We sought the pressure at which the lattice parameter c of Al3GaO6 (R3) reaches 12.9476 Å, within 0.0100 Å, using LDA calculations in GPAW 26.7.0. Runs can be carried out only at 0, 4, 8 and 12 GPa, with no intermediate settings.

The first run, at 0 GPa, gives 13.0495 Å.

It is known that pressure usually shortens the lattice parameters. As the value reached so far is too high, the search moves to the side this points to, where 4 GPa gives 12.9761 Å.

Moving in the same direction to 8 GPa, since the last step had not gone far enough, we find 12.9068 Å.

Although the target of 12.9476 Å falls between the results for 4 GPa and 8 GPa, which are neighbours among the available settings, neither lies within the tolerance. We therefore report 4 GPa as the closest setting, with 12.9761 Å. A straight line through the two results crosses the target at about 5.6 GPa.

All runs described above are summarised below, listed in the sequence in which they were performed.

```
pressure (GPa)    c (Å)
0               13.0495
4               12.9761
8               12.9068
```